MgZnO2 (P3m1): adjusting the biaxial strain in the (0001) plane to obtain a set mean nearest-neighbour distance

For MgZnO2 (P3m1), the biaxial strain in the (0001) plane was varied to bring the mean nearest-neighbour distance to 1.987 Å, within 0.001 Å. Each run was a PBEsol calculation in VASP. For this question, the available settings were -1.5, 0, +1.5 and +3 %, and each run used one of these values.

The first setting tried was 0 %, and the result was 1.973 Å. At this point the value was too low. From physics, stretching a crystal usually moves its atoms apart. Following this, +1.5 % was run next and gave 1.982 Å. A linear estimate based on the last two runs gave about +2.3 %. The run at the nearest available setting, +3 %, gave 1.987 Å. This met the target of 1.987 Å within the tolerance, so the search was complete.

The following table summarises the runs described above in the order in which they were performed.

| strain (%) | mean nearest-neighbour distance (Å) |
|---|---|
| 0 | 1.973 |
| 1.5 | 1.982 |
| 3 | 1.987 |